Finding the strain along [110] under uniaxial stress at which TiCoSb (half-Heusler) has a desired transverse strain

Using UPET with PET-MAD-S 1.6+D3(BJ), we searched for the strain along [110] under uniaxial stress that brought the transverse strain of TiCoSb (half-Heusler) to 0.67 %, within a tolerance of 0.06 %. Only the settings -2.4, -1.2, +1.2 and +2.4 % were available for the calculations.

The starting point was −1.2 %, with a result of 0.32 %.

The next step followed from the fact that a crystal that is stretched in one direction usually shrinks across it. Given that the value so far was too low, −2.4 % was evaluated and produced 0.66 %.

The target of 0.67 % was thus met within the tolerance, and no further runs were made.